At which strain along [110] under uniaxial stress does HfN (rock salt) have a density of 13.764 g/cm³, within 0.007 g/cm³? To find out, we run PBE calculations in VASP at several settings. Here the available settings are -0.8, 0, +0.8 and +1.6 %, and results exist for no others.

The search opens with a run at 0 %, which gives 13.715 g/cm³. The result up to now is too low. It is known that stretching a crystal usually lowers its density, so the setting should be changed in that sense, and we therefore try -0.8 %, obtaining 13.764 g/cm³. This meets the target of 13.764 g/cm³ within the tolerance, which ends the search.